This search asks which biaxial strain in the (10-10) plane gives TaC (P-62m) a volume per atom of 11.942 Å³, to within 0.010 Å³. Each step is an r2SCAN calculation in VASP. We can compute the crystal only at -3, -2, -1 and 0 %.

The search opens at 0 % with a result of 12.167 Å³. So far the result is too high, and physics points the way: stretching a crystal usually gives it more volume. The search therefore tries −1 % and obtains 12.127 Å³. That step helped but fell short, and the next run goes further, to −2 %, yielding 12.040 Å³. A straight line through the last two runs reaches the target at about −3.1 %. The nearest available setting is −3 %, and it gives 11.943 Å³. That is within the tolerance, so the search stops here.